The task for AlN (wurtzite) is to find the pressure that brings its lattice thermal conductivity at 300 K to 326 W/(m K), within 3 W/(m K), using PBEsol calculations in VASP. We can run at 0, 1.5, 3, 4.5 and 6 GPa, with nothing in between.

Starting point 3 GPa yields 342 W/(m K). The value lies above the target. Since one run cannot tell which direction helps, a second is made at 0 GPa, with 313 W/(m K).

A straight line through the last two runs reaches the target near 1.3 GPa. The nearest available setting is 1.5 GPa, which gives 328 W/(m K). Close enough to 326 W/(m K). Done after three runs.